Among 9 crystals that contain lanthanum, the aim is one with a maximum zone-centre phonon frequency without LO shift of 859 cm⁻¹, within 20 cm⁻¹. Candidates are calculated one after another with r2SCAN in the unnamed code.

The bulk modulus for each candidate, from earlier calculations:

| candidate | structure | bulk modulus (GPa) |
|---|---|---|
| LaScAl2O6 | P-3m1 | 180 |
| LaMg7 | P4/mmm | 38 |
| LaYGa2O6 | P4/mmm | 204 |
| LaAl3Hg | I4mm | 77 |
| LaSi2Ge2 | P-3m1 | 72 |
| La4Y2O9 | R3 | 127 |
| LaScPb | I4/mmm | 57 |
| LaTaO4 | P2/c | 147 |
| LaMg | CsCl type | 34 |

For crystals that contain lanthanum, earlier results show a higher maximum zone-centre phonon frequency without LO shift mostly in those with a higher bulk modulus. The search follows this.

The first candidate is LaMg, with a maximum zone-centre phonon frequency without LO shift of 201 cm⁻¹.

Below the target. LaScAl2O6 has a higher bulk modulus, 180 GPa, and gives 865 cm⁻¹.

This is the crystal in question. The search is finished after two runs.